### Indium-doped crystals that contain germanium with a prescribed change in volume per atom

Search among 11 indium-doped crystals that contain germanium for a change in volume per atom of 1.33 %, within 0.10 %. Each candidate is calculated separately with PET-OMat-S, using UPET.

Previous calculations provide the distance to the site's neighbours of all candidates. They are collected in the following table.

```json
[
  {"candidate": "SiGe5N8", "crystal structure": "I-4", "defect": "In-doped, cell of 28 atoms", "mean distance to neighbours (Å)": 2.096},
  {"candidate": "SiGeO4", "crystal structure": "C222_1", "defect": "In-doped, cell of 24 atoms", "mean distance to neighbours (Å)": 2.040},
  {"candidate": "ZnCu2GeS4", "crystal structure": "I-42m", "defect": "In-doped, cell of 40 atoms", "mean distance to neighbours (Å)": 2.524},
  {"candidate": "CuAgHgGeTe4", "crystal structure": "I-4", "defect": "In-doped, cell of 32 atoms", "mean distance to neighbours (Å)": 2.822},
  {"candidate": "Si5GeN8", "crystal structure": "Pm", "defect": "In-doped, cell of 42 atoms", "mean distance to neighbours (Å)": 2.043},
  {"candidate": "SiGe", "crystal structure": "P1", "defect": "In-doped, cell of 48 atoms", "mean distance to neighbours (Å)": 2.576},
  {"candidate": "Ge2TeSe", "crystal structure": "P3m1", "defect": "In-doped, cell of 36 atoms", "mean distance to neighbours (Å)": 3.055},
  {"candidate": "Si3GeSnC3", "crystal structure": "P3m1", "defect": "In-doped, cell of 32 atoms", "mean distance to neighbours (Å)": 2.804},
  {"candidate": "SiGe11", "crystal structure": "P3m1", "defect": "In-doped, cell of 48 atoms", "mean distance to neighbours (Å)": 2.603},
  {"candidate": "Ti2SiGe", "crystal structure": "Pmmm", "defect": "In-doped, cell of 32 atoms", "mean distance to neighbours (Å)": 2.895},
  {"candidate": "Si5Ge6Sn", "crystal structure": "P3m1", "defect": "In-doped, cell of 48 atoms", "mean distance to neighbours (Å)": 2.589}
]
```

Among indium-doped crystals that contain germanium, a larger distance to the site's neighbours has mostly gone with a smaller change in volume per atom in earlier results. The search uses this as a guide.

We start with In-doped SiGe5N8. The result is 3.38 %. The value is above the target. The next candidate, In-doped ZnCu2GeS4, has a larger distance to the site's neighbours of 2.524 Å and yields 1.67 %. A straight line through the last two results puts the target at a distance to the site's neighbours of about 2.609 Å. Of the remaining candidates, In-doped SiGe11 comes nearest (2.603 Å). It gives 1.43 %. The tolerance is met, and the search ends with this crystal.